**Finding the share of S replaced by Te that gives SiS2 (Ibam) a chosen band gap**

Problem: find the share of S replaced by Te for which the calculated band gap of SiS2 (Ibam) lies within 0.1 eV of 3.1 eV. Method: r2SCAN+D3(BJ), in VASP. Only the following settings are available for runs: 0, 12.5, 50, 75 and 100 %.

A first calculation at 12.5 % yields 2.5 eV. Too low, but a single point says nothing about the slope. We therefore run at 50 %, which gives 1.3 eV. That step led away from the target, so we go to the other side, to 0 %, and find 3.1 eV. The value falls within the tolerance, so no further runs are needed. In all, the search took three runs.